### On the thickness of a film with (110) faces required for a given band gap of BPC2 (P222_1)

This section seeks the thickness of a film with (110) faces that brings the band gap of BPC2 (P222_1) to 0.404 eV within 0.010 eV, using a series of PBEsol calculations in VASP 6.6.1. The set of settings at which calculations were possible is limited to 5.7, 8.6, 11.4 and 14.3 Å.

At 8.6 Å, the initial run yields 0.334 eV.

This falls below the target. A second calculation, at 5.7 Å, is needed to determine the direction of change, and it gives 0.202 eV.

The last step moved the value away from the target, so the next calculation is made on the other side, at 11.4 Å. It gives 0.369 eV.

The last step moved the value in the right direction but not far enough, so the next calculation goes further, to 14.3 Å. It gives 0.400 eV.

With this result inside the tolerance, the search is complete after four runs.

The following table gathers the runs described in this section, listed in the order in which they were performed.

| thickness (Å) | band gap (eV) |
|---|---|
| 8.6 | 0.334 |
| 5.7 | 0.202 |
| 11.4 | 0.369 |
| 14.3 | 0.400 |